Finding the biaxial strain in the (001) plane that gives SrSnO3 (Imma) the wanted maximum zone-centre phonon frequency without LO shift

At what biaxial strain in the (001) plane does the maximum zone-centre phonon frequency without LO shift of SrSnO3 (Imma) come to 882.53 cm⁻¹ (within 4.00 cm⁻¹)? To find out, we ran rigid-ion Morse calculations in LAMMPS. The available settings are -4.5, -3, -1.5 and 0 %, and no others can be run.

The first result, at 0 %, is 859.36 cm⁻¹. The first run already used the setting at one end of the range, and the result came out too low. That leaves only the settings on one side, so the next run uses -1.5 %, which gives 881.43 cm⁻¹. This is close enough to the target of 882.53 cm⁻¹, which ends the search after two runs.